In this section I look for the shear strain between [001] and [110] that brings the minimum direct gap of BaSnO3 (cubic perovskite) to 3.162 eV, within 0.008 eV, with calculations done in the unnamed code at the PBE0+D3(BJ) level. All calculations were done on structures that had previously been relaxed with PBE. Only the settings 0, +1.2, +2.4 and +3.6 % were available for the runs.

Starting at +3.6 %, the calculation returns 3.102 eV. A value below the target was obtained in the first run, which used a setting at one end of the range. The search is therefore continued on the one remaining side, with +1.2 %. The result is 3.187 eV. From a linear estimate based on the last two runs, the target should be reached at about +1.9 %. Running at the nearest available setting, +2.4 %, gives 3.146 eV. Neither +1.2 % nor +2.4 % meets the tolerance, although the target of 3.162 eV lies between their results and the two settings are neighbours. The closest result is 3.146 eV, from +2.4 %. Drawing a straight line between both results gives about +1.9 % for the target.